## Which strain along [110] under uniaxial stress gives Si (I4_1/amd) the transverse strain we want

Goal: find the strain along [110] under uniaxial stress at which the transverse strain of Si (I4_1/amd) is 0.40 %, give or take 0.06 %. The calculations are done with r2SCAN in VASP. The available settings are -2.4, -1.2, +1.2 and +2.4 %, and no others can be run.

At +1.2 %, the first calculation gives -0.33 %. So far the result is too low. The physics helps here: a crystal that is stretched in one direction usually shrinks across it. Following that, we go to -2.4 %, which gives 0.43 %. That lands within the tolerance, so we are done after two runs.